Candidate search for a specified Young's modulus among crystals that contain carbon

Calculations with PET-OMat-S in UPET 0.3.1 were run on one candidate at a time to find which of 10 crystals that contain carbon had a Young's modulus of 440.20 GPa, within 10.00 GPa.

For each candidate, formation energy was available from earlier calculations and is shown here.

| candidate | structure | formation energy (eV/atom) |
|---|---|---|
| Si3Pb2C5 | C2 | 0.4919 |
| Nb2GaC | P6_3/mmc | −0.5524 |
| Si3Ge2Sn2C3 | R3m | 0.4345 |
| Si8Ge2SnC | Cm | 0.1947 |
| Ga5C3N | P6_3mc | 0.3159 |
| Nb4CrC2N3 | P-6m2 | −0.7109 |
| Ti3W3C5 | Cm | −0.5201 |
| NbWC | P3m1 | −0.2960 |
| HfNbC2 | P4/mmm | −0.7788 |
| Ta2GaC | R3m | −0.5395 |

Earlier results for crystals that contain carbon showed that those with a higher formation energy mostly had a lower Young's modulus. This guided the choice of candidates.

1. The first calculation, for Si3Pb2C5, gave 280.58 GPa.
2. Being too low, the value called for a crystal with a lower formation energy. NbWC, at −0.2960 eV/atom, was chosen and gave 312.04 GPa.
3. To bring the value up toward the target, HfNbC2 was taken next for its lower formation energy of −0.7788 eV/atom. The result was 434.16 GPa.

Its result lay close enough to the target of 440.20 GPa, so this was the crystal that was looked for.